The search covers 8 crystals of space group Cmmm and seeks a minimum direct gap of 2.7 eV, within 0.1 eV. Each step is one vdW-DF-cx calculation in SIESTA. Before these calculations, each structure was relaxed with PBE.

Each candidate's mean atomic mass, known in advance, is given below.

\begin{tabular}{lr}
\hline
candidate & mean atomic mass (u) \\
\hline
Lu3TaO7 & 74.4 \\
GeSnO4 & 42.6 \\
Ta2O5 & 63.1 \\
La3TaO7 & 64.5 \\
Y3TaO7 & 50.9 \\
Ba2SrHf3O9 & 69.4 \\
YSc2Al3O9 & 26.9 \\
Sc5InN6 & 35.3 \\
\hline
\end{tabular}

Earlier results for crystals of space group Cmmm show that those with a higher mean atomic mass mostly have a larger minimum direct gap. This guides the choice.

The search starts with Sc5InN6, which gives 0.5 eV. Since the value is too low, the next candidate has a higher mean atomic mass: Ta2O5, with 63.1 u. Result: 2.7 eV. That is the crystal we were looking for, found after two runs.